The aim is to find, among 11 films with (11-20) faces, one with a surface energy of 1.47 J/m² to within 0.05 J/m². I compute the surface energy for one candidate at a time using PBEsol in GPAW 26.7.0.

For each candidate, earlier calculations provide the mean nearest-neighbour distance, which I list below.

```
candidate         crystal structure   film  mean nearest-neighbour distance (Å)
AlInP2(11-20)                  P3m1  4.0 Å                                 2.35
SiC2(11-20)                   P-3m1  5.8 Å                                 1.57
TaSiC2(11-20)                P6_3mc  8.0 Å                                 1.91
Ge2SnSe2S(11-20)               P3m1  5.9 Å                                 2.48
Cd2HgTeS2(11-20)               P3m1  4.3 Å                                 2.50
NbCuO3(11-20)                  R-3c  7.7 Å                                 1.87
BeGeAsP(11-20)                  R3m  7.5 Å                                 2.22
Pb3Se2S(11-20)                P-3m1  8.5 Å                                 2.78
Ge2TeS(11-20)                   R3m  4.0 Å                                 2.52
InSb2P3(11-20)                P-6m2  6.9 Å                                 2.50
CoAg(11-20)                    R-3m  5.3 Å                                 2.44
```

Among films with (11-20) faces, a larger mean nearest-neighbour distance has mostly gone with a lower surface energy in earlier results, and I rely on this to choose among the candidates.

I start with AlInP2(11-20), whose surface energy comes out as 0.64 J/m².

Since the value is too low, the next candidate should have a smaller mean nearest-neighbour distance. I take NbCuO3(11-20) (1.87 Å), which yields 0.92 J/m².

The value lies below the target, so I select SiC2(11-20), with a smaller mean nearest-neighbour distance of 1.57 Å. I find 1.51 J/m².

I therefore take this crystal as the one I was looking for, since its result meets the target within the tolerance. In total I made three runs.